Using MACE-MPA-0 in MACE, we work through 11 crystals that contain aluminium, one at a time, in search of a formation energy of −0.4146 eV/atom within 0.1000 eV/atom.

For each candidate, the volume per atom is already known from earlier calculations:

```
candidate   structure  volume per atom (Å³)
La2ScAlO6         R-3                 12.25
Al5InN6          P3m1                 11.44
TaNb2AlCo8         Cm                 12.42
MgAl2O4           R3m                  9.66
Al6Cu5Rh         Pmmm                 13.21
La2AlGaO6      P4/mbm                 11.62
Nb6AlIn          Pm-3                 18.31
NbAl5            R-3c                 15.86
Y2Al3N5          R-3m                 10.91
AlGaAsP        Pmc2_1                 22.21
AlAgSeS           R3m                 24.19
```

The choice follows a trend from earlier results for crystals that contain aluminium: where the volume per atom is larger, the formation energy is mostly higher as well.

For the first candidate, MgAl2O4, the calculation yields −3.0816 eV/atom. The value falls short of the target, so we move to Nb6AlIn, whose volume per atom of 18.31 Å³ is larger. It gives −0.1061 eV/atom. A straight line through the last two results crosses the target at a volume per atom near 17.41 Å³. We therefore calculate NbAl5, whose volume per atom of 15.86 Å³ is closest, and get −0.2733 eV/atom. Drawing a straight line through the two latest results, we expect the target at a volume per atom of about 13.79 Å³. We take Al6Cu5Rh, at 13.21 Å³ the closest left, and obtain −0.3399 eV/atom. The result matches the target within the tolerance, which identifies this crystal as the one sought.